## Which biaxial strain in the (0001) plane gives Ta4AlC3 (P6_3/mmc) the in-plane stress we want

The target is an in-plane stress of 11.58 GPa for Ta4AlC3 (P6_3/mmc), within 1.00 GPa. I varied the biaxial strain in the (0001) plane and calculated each setting with PBEsol in the unnamed plane-wave code. The runs are limited to -2.4, -1.2, +1.2 and +2.4 %.

I started at -2.4 %. That gives -13.16 GPa. The current value is too low. The relevant fact here is that more stretching needs more tensile stress. Following it, the next setting is -1.2 %. That run gives -6.35 GPa.

A straight line through the last two runs reaches the target at about +2.0 %. The nearest available setting is +2.4 %, which gives 11.41 GPa. That is close enough to the target of 11.58 GPa, and I stopped there.